### Which of the crystals that contain selenium has the wanted band gap

The task is to find, among 11 crystals that contain selenium, a crystal with a band gap of 2.42 eV, give or take 0.10 eV. We compute the candidates one by one with PBEsol+D3(BJ) in SIESTA. For all candidates, the mean atomic mass is known in advance:

| candidate | structure | mean atomic mass (u) |
|---|---|---|
| SnSe2 | CdI2 type | 92.2 |
| Cd2TeSe | Pmn2_1 | 107.8 |
| Cu2ZnSnSe4 | I-4 | 78.4 |
| Ga2In2TeSe3 | Pm | 91.7 |
| Zn2SeS | Ima2 | 60.4 |
| Na2MgSeS | I2_12_12_1 | 36.3 |
| AlCdAsSe | R3m | 73.3 |
| Mg4CdSe3S2 | I-4m2 | 51.1 |
| Ga2SeS | P-6m2 | 62.6 |
| ZnCd4Se5 | I-4m2 | 91.0 |
| Sb2TeSe2 | R-3m | 105.8 |

Earlier results show a trend for crystals that contain selenium. A higher mean atomic mass usually comes with a smaller band gap. We choose candidates with this in mind. We start with Cd2TeSe, which gives 0.50 eV. Too low. Next is Zn2SeS, whose mean atomic mass is lower, at 60.4 u. The result is 1.75 eV. This is too low, so we pick a crystal with a lower mean atomic mass: Mg4CdSe3S2, at 51.1 u. It gives 2.16 eV. Below target. Na2MgSeS has a lower mean atomic mass, 36.3 u, and gives 2.61 eV. Across four runs, the search did not reach its goal. The data and the guiding rule place the wanted mean atomic mass between 36.3 u and 51.1 u. There is no untried candidate in that interval. The nearest value was 2.61 eV, for Na2MgSeS.